### A screen of crystals of two elements for a desired Debye temperature

Among 10 crystals of two elements, the search is for a crystal with a Debye temperature of 313.81 K, within 10.00 K, and the candidates are taken one by one and calculated with PET-OMAD-S using UPET 0.3.1. As a starting point, the table below collects the mean nearest-neighbour distance of each candidate, as obtained in earlier calculations.

| candidate | mean nearest-neighbour distance (Å) |
|---|---|
| Si11Ge (Pmm2) | 2.3542 |
| BeCu (CsCl type) | 2.3080 |
| Pd5Pt3 (R-3m) | 2.7462 |
| MoP2 (C2/m) | 2.3804 |
| Cu3Rh (Cu3Au type) | 2.5663 |
| SiGe (P-3m1) | 2.3932 |
| AgI (zinc blende) | 2.7989 |
| FeAs2 (Pnnm) | 2.3325 |
| ZrO2 (P4_2/nmc) | 2.0699 |
| RuSe2 (Pnnm) | 2.4370 |

Earlier results for crystals of two elements show that those with a larger mean nearest-neighbour distance mostly have a lower Debye temperature, and this trend guides the choice of candidates.

The first crystal calculated is MoP2, which gives 566.05 K. The result is too high, so a candidate with a larger mean nearest-neighbour distance is needed, and Pd5Pt3, at 2.7462 Å, gives 248.98 K. Because the value is below the target, Cu3Rh is tried next, since its mean nearest-neighbour distance of 2.5663 Å is smaller. It returns 345.53 K. After three runs, the search ends without a match. Taken together with the rule that guided the selection, the results so far place the wanted crystal at a mean nearest-neighbour distance between 2.5663 Å and 2.7462 Å, yet none of the candidates still untried falls within that interval. The closest result obtained was that of Cu3Rh, at 345.53 K.